Of 16 crystals of two elements, one with a volume per atom of 34.739 Å³, within 0.700 Å³, is sought. Each candidate is calculated in turn with r2SCAN+D3(BJ) in GPAW 26.7.0.

Already available for all candidates is the mean atomic mass:

```
candidate     structure  mean atomic mass (u)
InSe               Pnnm                    97
Sb2S3              R-3m                    68
TeBr2            rutile                    96
HgTe           wurtzite                   164
GaAs          NiAs type                    72
CuI           rock salt                    95
AgBr          rock salt                    94
MgSe           wurtzite                    52
NaBr          rock salt                    51
PbO              P4/nmm                   112
BN              WC type                    12
Sb2Te3             R-3m                   125
SeI                Aea2                   103
Cd2Si      antifluorite                    84
CuCl2          fluorite                    45
BiI           rock salt                   168
```

Among crystals of two elements, a higher mean atomic mass has mostly gone with a larger volume per atom in earlier results. The choice of candidate follows this trend. First, MgSe. Result: 25.905 Å³. The result falls short of the target. Next: AgBr, whose mean atomic mass is higher (94 u). Result: 23.709 Å³. Result for AgBr: further from the target, against expectation from mean atomic mass. The search continues nonetheless. Since the last result is too low, the next candidate has a higher mean atomic mass: HgTe, at 164 u, giving 34.964 Å³. The target is 34.739 Å³, and this crystal meets it. Total: three runs.